We looked for the biaxial strain in the (001) plane that brings the volume per atom of TiMo3N4 (P2/m) to 10.13 Å³ (tolerance 0.03 Å³), calculating with PBEsol in VASP 6.6.1. Calculations can only be run at the following settings: 0, +1.5, +3 and +4.5 %.

Starting at 0 %, we obtain 9.69 Å³. Stretching a crystal usually gives it more volume, as is well established. With the value too low, the search moves to +3 % and obtains 10.13 Å³. This is close enough to 10.13 Å³, and the search ends after two runs.